# SnO2 (rutile): setting the minimum direct gap by biaxial strain in the (001) plane

This section looks for the biaxial strain in the (001) plane that brings the minimum direct gap of SnO2 (rutile) to 2.83 eV within 0.02 eV. Each run is a GLLB-SC calculation in GPAW 26.7.0. The crystal structures had been relaxed with PBE before these calculations. The settings we are able to run are -2, -1, 0, +1 and +2 %, and no others.

The first setting is −1 %, which gives 2.71 eV. We are below the target and do not yet know which way to go, so we also run at 0 %. That gives 2.59 eV. Fitting a straight line to the last two points gives about −2.0 %. The closest setting we can use is −2 %, with a result of 2.82 eV. This value is close enough to the target, and we stop after three runs.